Screening crystals that contain boron by estimated Vickers hardness

Aim: among 12 crystals that contain boron, find one with an estimated Vickers hardness of 7 GPa, within 1 GPa. Candidates are calculated one by one with SevenNet-0 in SevenNet.

The volume per atom of every candidate is already known from earlier calculations. The values are these.

| candidate | structure | volume per atom (Å³) |
|---|---|---|
| GaIn2BAs4 | Pm | 23.31 |
| In2BAs2P | I-4m2 | 22.08 |
| Al4GaB3Sb8 | Cm | 24.80 |
| AlIn3BP5 | Cm | 21.54 |
| B2PN | R3m | 8.74 |
| GaB3P4 | P-43m | 13.54 |
| GaB3As4 | Pmm2 | 15.85 |
| InB3Sb2P2 | R3m | 18.15 |
| BP | zinc blende | 11.64 |
| Al4BSb3As2 | Cm | 24.53 |
| Al3BAs2P2 | Pm | 19.41 |
| Al3BSbAs3 | Ima2 | 22.08 |

For crystals that contain boron, earlier results link a larger volume per atom with a lower estimated Vickers hardness in most cases. That trend steers the choice of candidate.

For AlIn3BP5, the first candidate, the estimated Vickers hardness is 4 GPa. That is too low, so next comes a crystal with a smaller volume per atom: GaB3As4, at 15.85 Å³. It gives 7 GPa. That result meets the target of 7 GPa, and the search stops after two runs.